Selecting one of the films that contain zirconium by its density of states near the Fermi level

The task is to find, among 10 films that contain zirconium, one with a density of states near the Fermi level of 0.55 states/eV per atom ± 0.05 states/eV per atom. Candidates are calculated one after another with PBEsol in VASP 6.6.1. For each candidate, the table lists the mean nearest-neighbour distance obtained in earlier calculations.

```
candidate,crystal structure,film,mean nearest-neighbour distance (Å)
Zr2Fe(101),I4/mcm,10.4 Å,2.540
ZrCo2Si2(100),I4/mmm,3.7 Å,2.303
ZrTi4N5(001),Immm,7.6 Å,2.014
ZrVN2(10-10),R-3m,5.4 Å,2.002
BaLu2Zr(11-20),P-6m2,3.5 Å,3.230
ZrAs(11-20),P6_3/mmc,9.5 Å,2.614
Zr2NiPt(001),–,"8 Å, Ni at the surface",2.588
ZrFe2Si2(100),I4/mmm,5.7 Å,2.344
Zr2HfTiN2(010),Amm2,3.8 Å,2.129
Zr3Nb2(0001),–,"13 Å, Nb at the surface",2.973
```

For films that contain zirconium, earlier results suggest that the mean nearest-neighbour distance and the density of states near the Fermi level mostly rise together. Candidates with a larger mean nearest-neighbour distance are therefore expected to have a higher density of states near the Fermi level.

1. Zr2HfTiN2(010) is calculated first, and its density of states near the Fermi level is 0.90 states/eV per atom.
2. Since the value is too high, the next crystal should have a smaller mean nearest-neighbour distance. The choice is ZrVN2(10-10), at 2.002 Å, and it yields 0.49 states/eV per atom.
3. From the last two points, a straight line suggests a mean nearest-neighbour distance of about 2.021 Å. Among those left, ZrTi4N5(001) is closest at 2.014 Å. Its result is 0.52 states/eV per atom.

The deviation is within the tolerance. The crystal sought has therefore been found after three runs.